Here the goal is a density of 4.41 g/cm³ for GaP (R-3m), within 0.03 g/cm³, and the setting to vary is pressure. All runs use LDA in VASP. Settings other than 0, 4, 8 and 12 GPa could not be run, so only those values are covered.

Starting at 0 GPa, the result is 4.25 g/cm³. Here the physics helps: pressure raises the density. With the current value too low, the search moves to 8 GPa, giving 4.60 g/cm³. Linearly, the last two runs point to about 3.7 GPa. I used 4 GPa, the nearest setting, and got 4.43 g/cm³. That matches 4.41 g/cm³ within tolerance, so the search is done.

All runs in one place, in the order they were done:

```json
[
  {"pressure (GPa)": 0, "density (g/cm³)": 4.25},
  {"pressure (GPa)": 8, "density (g/cm³)": 4.60},
  {"pressure (GPa)": 4, "density (g/cm³)": 4.43}
]
```